This entry searches for the biaxial strain in the (100) plane at which the density of Si2Ge2SnC (Imm2) is 4.717 g/cm³, allowing 0.010 g/cm³. MACE-MPA-0 calculations in MACE 0.3.16 supply the values. For reference, the settings that can be run are 0, +1.2, +2.4 and +3.6 %. Values in between cannot be computed directly.

The run at +3.6 % comes out at 4.517 g/cm³.
The value so far is too low. Since stretching a crystal usually lowers its density, the next run moves to +1.2 %, which gives 4.647 g/cm³.
From the last two runs, a linear estimate gives −0.1 %. The closest setting available is 0 %, and it gives 4.712 g/cm³.
This meets the target of 4.717 g/cm³ within the tolerance, which ends the search.